Among 14 crystals of space group P3m1, one with a minimum direct gap of 0.84 eV within 0.10 eV is sought. GLLB-SC calculations in GPAW, one candidate at a time. Crystal structures relaxed with r2SCAN before these calculations.

Candidates and their known mean atomic mass:

```
candidate,mean atomic mass (u)
ZnBeHgS3,62
Mg5HgS6,43
BeCd2Se3,78
CaMg2AsP,39
MgCdHgTe3,120
MgZnTeSe,74
AlInAs2,73
AlGa3P4,45
Zn5PbTe6,108
Al2AsP,40
Si7GeC8,23
Zn2Pb2SeS3,90
Zn5HgTe6,108
HgPbS2,118
```

In earlier results for crystals of space group P3m1, mean atomic masses and minimum direct gaps mostly move in opposite directions: a higher mean atomic mass usually means a smaller minimum direct gap. This guides the choice.

Starting with MgZnTeSe: minimum direct gap 1.20 eV.

The value is above the target, so the next candidate has a higher mean atomic mass. This is BeCd2Se3 (78 u), which gives 1.90 eV.

The result for BeCd2Se3 runs against the rule of thumb, showing that more than mean atomic mass matters. The search continues. To bring the value down toward the target, we move to a higher mean atomic mass with Zn5PbTe6, whose mean atomic mass is 108 u. Its result is 1.77 eV.

The result is too high, which points to a higher mean atomic mass. The next candidate is therefore MgCdHgTe3, with a mean atomic mass of 120 u, and it gives 0.84 eV.

Match found after four runs: this crystal meets 0.84 eV within tolerance.